For BiFeO3 (P4mm), the pressure was sought at which the lattice parameter c equals 4.6208 Å, within 0.0060 Å. The answer was obtained from LDA calculations in CP2K 2026.2. Calculations are restricted to the settings 0, 1, 2 and 3 GPa, and no others can be run.

A value of 4.6615 Å was obtained from the first run, at 0 GPa. So far the value is too high. The next setting, 2 GPa, was picked on the side indicated by the fact that pressure usually shortens the lattice parameters, and it gave 4.5812 Å. By a linear estimate through the last two runs, about 1.0 GPa would be needed. At 1 GPa, the nearest setting available, 4.6222 Å was obtained. With this result the target of 4.6208 Å is reached within the tolerance, and the search was ended after three runs.

The table below gives every run mentioned above, in the sequence in which it was carried out.

```
pressure (GPa)	c (Å)
0	4.6615
2	4.5812
1	4.6222
```